Selection by effective electron mass among crystals of two elements

Of 8 crystals of two elements, the one whose effective electron mass equals 0.361 mₑ to within 0.020 mₑ is to be identified. Calculations are done singly, with LDA using FLEUR MaX-R8.1. All calculations start from geometries relaxed with HSE06.

Earlier calculations provide the band gap for every candidate, as given in the following table.

```
candidate	band gap (eV)
ZnS (wurtzite)	1.869
BeO (P4_2/mnm)	7.200
SnS2 (Fd-3m)	1.084
BeSe (NiAs type)	0.511
BeTe (zinc blende)	1.880
PbTe (rock salt)	0.699
SrO (CsCl type)	2.663
Nb2O5 (C2/m)	2.329
```

Earlier results for crystals of two elements show that those with a larger band gap mostly have a larger effective electron mass. This trend guides the choice of candidates here.

1. The search began with ZnS. Its effective electron mass came out as 0.156 mₑ.
2. Too low. Following the rule of thumb, SrO was chosen next for its larger band gap of 2.663 eV, and it gave 0.496 mₑ.
3. Drawing a straight line through the previous two results pointed to a band gap of about 2.348 eV. Among those left, Nb2O5 (2.329 eV) was closest. Its result was 0.653 mₑ.
4. The result for Nb2O5 moved away from the target, contrary to the rule of thumb. The band gap is evidently not the sole factor. The search continues. As the value is too high, the search moved to a smaller band gap, choosing BeTe (1.880 eV). The calculation gave 0.349 mₑ.

This identifies the crystal in question, and no further candidates were examined.